Goal: find, among 12 crystals that contain germanium, a crystal whose minimum direct gap is 1.52 eV give or take 0.20 eV. Method: LDA, code: VASP, one crystal per run. Before starting, it helps to have the mean nearest-neighbour distance of each candidate at hand. These values come from earlier calculations:

```
candidate              mean nearest-neighbour distance (Å)
SrAlGeH (P3m1)                                      2.1098
GeC (R-3m)                                          1.7665
SiGe (Pm)                                           2.3718
MgGeO3 (P4mm)                                       1.8461
Si2GeSnO8 (Pmmm)                                    1.8139
Si3Ge (Imm2)                                        2.3505
CsGe3P3 (Pmc2_1)                                    2.4949
SiGe9 (I-4m2)                                       2.4205
CaGeH2O4 (I-42d)                                    1.4250
SiGeN2O (Cc)                                        1.6897
Hf4TiSi2GeO16 (P-4m2)                               1.7578
HfSiGePbO8 (P-1)                                    1.8584
```

For crystals that contain germanium, earlier results show a minimum direct gap that is mostly smaller where the mean nearest-neighbour distance is larger. We let this guide which candidate to try.

The first candidate is Hf4TiSi2GeO16. Its minimum direct gap comes out as 4.16 eV. That is too high, so next we take a crystal with a larger mean nearest-neighbour distance: SiGe, whose mean nearest-neighbour distance is 2.3718 Å. It gives 0.39 eV. Drawing a straight line through the last two points, we expect the target near a mean nearest-neighbour distance of 2.1878 Å. So we take SrAlGeH (2.1098 Å) and get 1.35 eV. This is within the tolerance, so the search ends with this crystal after three runs.